Which of these 9 films that contain indium has a surface energy of 1.1 J/m²? We accept anything within 0.1 J/m² and check candidates one by one with PBEsol calculations in VASP 6.6.1.

Each candidate's mean nearest-neighbour distance is already known from earlier calculations, and the table collects them:

\begin{tabular}{lrrr}
\hline
candidate & crystal structure & film & mean nearest-neighbour distance (Å) \\
\hline
ScGaInN3(11-20) & P3m1 & 9.5 Å & 2.059 \\
In5BiSb4(100) & Imm2 & 7.0 Å & 2.833 \\
Sc3In2N5(110) & I4/mmm & 4.5 Å & 2.168 \\
Sc3AlInN5(110) & I4mm & 4.5 Å & 2.084 \\
InCo2Sb(100) & P2\_1 & 9.9 Å & 2.502 \\
InAg2Au(11-20) & P3m1 & 4.5 Å & 2.750 \\
Al2GaInP4(11-20) & P3m1 & 9.8 Å & 2.360 \\
Al4InSb5(11-20) & R3m & 6.6 Å & 2.682 \\
In2PN(11-20) & R3m & 5.7 Å & 2.213 \\
\hline
\end{tabular}

Earlier results for films that contain indium show that those with a larger mean nearest-neighbour distance mostly have a lower surface energy, and we use this to guide the choice.

We start with Al4InSb5(11-20), and its surface energy comes out as 0.6 J/m². As the result falls short of the target, Al2GaInP4(11-20), with a smaller mean nearest-neighbour distance of 2.360 Å, is calculated next and gives 0.7 J/m². With the value below the target, Sc3AlInN5(110) is tried next for its smaller mean nearest-neighbour distance of 2.084 Å. The result is 1.1 J/m². So this crystal is the one we wanted, and we are done.